Using WC in SIESTA, we calculate the elastic constant C33 of 11 crystals that contain tellurium, one at a time, until we find one at 101 GPa within 2 GPa.

Earlier calculations give us a starting point: the mean nearest-neighbour distance of each candidate, shown in the table below.

```
candidate           mean nearest-neighbour distance (Å)
MgHgTe2 (P3m1)                                     2.82
In2HgTe4 (I-42m)                                   2.83
Zn2TeS (P3m1)                                      2.40
AgInTe2 (I-42d)                                    2.78
Zn2TeSe (R3m)                                      2.51
Hg2TeSe (R3m)                                      2.71
RbTlTe2 (P6_3/mmc)                                 3.22
GaAgTe2 (I-42d)                                    2.68
MgTe (wurtzite)                                    2.79
Hg3TeS2 (I-4m2)                                    2.61
HgTe (wurtzite)                                    2.85
```

When choosing among crystals that contain tellurium, it helps that a larger mean nearest-neighbour distance has mostly gone with a lower elastic constant C33 in earlier results for such crystals. We let this guide the search.

1. The search opens with AgInTe2, whose calculated elastic constant C33 is 56 GPa.
2. We are too low, which points to a crystal with a smaller mean nearest-neighbour distance. With 2.40 Å, Zn2TeS fits, and it gives 118 GPa.
3. A linear estimate from the last two results suggests a mean nearest-neighbour distance of roughly 2.50 Å. Zn2TeSe, with 2.51 Å, is the nearest candidate left, and its result is 100 GPa.

This is the crystal that meets the target, found after three runs.